# Identifying a crystal with a target ionisation energy among films that contain germanium

Which of 14 films that contain germanium has an ionisation energy of 7.478 eV, within 0.100 eV? We calculated the ionisation energy with LDA in PySCF, one candidate at a time. Structural relaxation had been carried out beforehand using PBEsol.

Values of the band gap from earlier calculations are collected for all candidates in the following table.

```
candidate        crystal structure                    film  band gap (eV)
Ge2SnPb(100)                Pmn2_1                   4.4 Å           0.34
Si2GeSn(11-20)                 R3m         4.1 Å, H-capped           2.06
Ge2Sn3C(11-20)                P3m1                   4.1 Å           0.35
Ge3Se2O4(101)                    –  7 Å, Se at the surface           0.60
Ge2SeS(010)                     Cm                   7.7 Å           0.79
Ge2Sb2Te5(010)                  Cm                   6.0 Å           0.48
GePbSeS(100)                Pmn2_1                  10.2 Å           0.49
Ge3S2O4(101)                     –   7 Å, S at the surface           0.96
GeSnO4(010)                   Cmmm                   6.6 Å           1.17
Ge2SnTe2Se(010)                 Cm                   8.3 Å           0.34
Ge2SnS3(11-20)                P3m1                   7.7 Å           0.83
GeSn4Te2S3(010)                R3m                   6.2 Å           0.48
GeO2(101)                        –   7 Å, O at the surface           2.11
Si2GeN4(010)                P2_1/m                   4.4 Å           0.63
```

For films that contain germanium, earlier results indicate that the ionisation energy is mostly higher where the band gap is larger. The search made use of this relation. The first candidate, Ge3Se2O4(101), gives an ionisation energy of 5.395 eV. Since the result is too low, Si2GeSn(11-20), whose band gap is larger at 2.06 eV, was calculated next, giving 4.996 eV. The outcome for Si2GeSn(11-20) does not follow the rule of thumb, suggesting that the band gap accounts for only part of the variation. With the value below the target, the search moved to GeO2(101), a crystal with a larger band gap (2.11 eV), which gives 7.535 eV. With the tolerance met, this crystal is identified as the one sought.